Aim: find among 12 crystals of space group R-3m that contain copper one whose longitudinal speed of sound is 5.8 km/s, within 0.1 km/s. Candidates are run one by one with PBEsol in the unnamed plane-wave code.

Below, for each candidate, is its mean atomic mass, which is known beforehand.

```
candidate  mean atomic mass (u)
InCu2N                    63.98
Cu3AgO2                   55.08
GaCuO2                    41.32
Ta2Al3Cu                  84.40
CuScO2                    35.12
LiCuO2                    25.62
CuBiO2                    76.13
Cu4GeTe5                  96.48
InCuO2                    52.59
CuAgSn                    96.71
CuPdO2                    50.49
Ti3Co4Cu                  55.36
```

Previous results suggest that, for crystals of space group R-3m that contain copper, the longitudinal speed of sound is mostly lower where the mean atomic mass is higher. Candidates are picked with this in mind. The first candidate is CuAgSn, and its longitudinal speed of sound comes out as 3.8 km/s. Since that is too low, Ti3Co4Cu is run next for its lower mean atomic mass (55.36 u). It gives 5.8 km/s. This is the crystal we were looking for, so the search stops here.